One at a time, 10 films with (11-20) faces that contain nitrogen are examined with PBE in the unnamed code to find a crystal whose band gap comes to 1.12 eV, within 0.10 eV. The following table gives the mean nearest-neighbour distance for every candidate, taken from earlier calculations.

| candidate | crystal structure | film | mean nearest-neighbour distance (Å) |
|---|---|---|---|
| ZnSiN2(11-20) | P3m1 | 4.6 Å | 1.7613 |
| Ba2N(11-20) | R-3m | 8.1 Å | 2.5152 |
| InN(11-20) | wurtzite | 10.7 Å | 2.1405 |
| ZrHfNbN3(11-20) | P3m1 | 9.6 Å | 2.1428 |
| BN(11-20) | wurtzite | 6.4 Å | 1.4959 |
| AlBPN(11-20) | P3m1 | 7.9 Å | 1.7138 |
| AlBN2(11-20) | P3m1 | 5.7 Å | 1.5862 |
| HfWN2(11-20) | P-6m2 | 5.9 Å | 2.0969 |
| ZrNbN2(11-20) | P-6m2 | 4.6 Å | 2.0469 |
| HfMoN2(11-20) | P-6m2 | 7.3 Å | 2.0732 |

Earlier results for films with (11-20) faces that contain nitrogen show that those with a larger mean nearest-neighbour distance mostly have a smaller band gap, and this guides the choice among the candidates.

The search starts with BN(11-20), which gives 3.61 eV.

With the value above the target, HfWN2(11-20) is chosen for its larger mean nearest-neighbour distance of 2.0969 Å. Its result is 0.00 eV.

The last result lies below the target, which points to a crystal with a smaller mean nearest-neighbour distance. ZnSiN2(11-20), at 1.7613 Å, produces 1.13 eV.

This is the crystal the search was meant to find, and it took three runs to reach it.